**How the strain along [001] under uniaxial stress must be set to reach the wanted minimum optical phonon frequency in WMo (Cmmm)**

We seek the strain along [001] under uniaxial stress at which WMo (Cmmm) has a minimum optical phonon frequency of 137 cm⁻¹ (tolerance 1 cm⁻¹). The minimum optical phonon frequency is calculated with PET-OMat-S, using UPET. Only -1.6, -0.8, 0, +0.8 and +1.6 % may be used as settings for the runs.

The first run, at +1.6 %, gives 132 cm⁻¹. Since the first run was already at an end of the range and came out too low, all remaining settings lie on one side. +0.8 % is next and gives 134 cm⁻¹. Not far enough yet. Going on to 0 % gives 137 cm⁻¹. This falls within the tolerance, which ends the search.